For CdAg (CsCl type), the share of Cd replaced by Li is sought at which the density equals 10.1 g/cm³ within a tolerance of 0.2 g/cm³. The density is calculated with PBEsol using GPAW 26.7.0. Calculations are available only at 0, 33.3, 66.7 and 100 %.

Initially, a run is made at 100 %. It returns 6.3 g/cm³.

A value that is too low at the very edge of the range leaves only one direction open. Accordingly, 66.7 % is tried next, with a result of 7.7 g/cm³.

On a linear estimate from the last two points, the target would be met at about 10 %. A run at 0 %, the nearest setting available, gives 10.1 g/cm³.

This satisfies the tolerance. The search therefore ends, having required three runs in total.